Which biaxial strain in the (001) plane gives InP (zinc blende) a minimum direct gap of 1.10 eV? A result within 0.04 eV counts as a hit. Runs are made with G0W0@PBE in VASP 6.6.1. These calculations start from structures relaxed with PBEsol. The runs are limited to -3, -1.5, 0, +1.5 and +3 %.

The first run is at +1.5 %. It gives 1.02 eV. The value is too low. To find the direction, we try +3 %. This gives 0.84 eV. The result drifted from the target. So we turn around and run at 0 %. It gives 1.21 eV. The settings 0 % and +1.5 % sit next to each other, and 1.10 eV lies between their results. The tolerance is not met by either. The nearest result is 1.02 eV, from +1.5 %. A straight line through both results crosses 1.10 eV at about +0.9 %.